We ask at which strain along [11-20] under uniaxial stress the volume per atom of In4Te2SeS (P3m1) reaches 31.37 Å³, within 0.01 Å³, and answer this with PBE+D3(BJ) calculations in the unnamed code. Runs are available at -1, -0.5, 0, +0.5 and +1 % and at no other settings.

At +1 %, the starting point, the result is 31.55 Å³. The value so far is too high. Since stretching a crystal usually gives it more volume, the next run moved to +0.5 %, which gave 31.49 Å³. The linear estimate based on the last two runs is about -0.50 %. Running at -0.5 %, the nearest setting on offer, gives 31.37 Å³. The result falls within the tolerance, so this setting is the one we keep.

For reference, every run discussed so far is collected below in the order it was made.

| strain (%) | volume per atom (Å³) |
|---|---|
| 1 | 31.55 |
| 0.5 | 31.49 |
| -0.5 | 31.37 |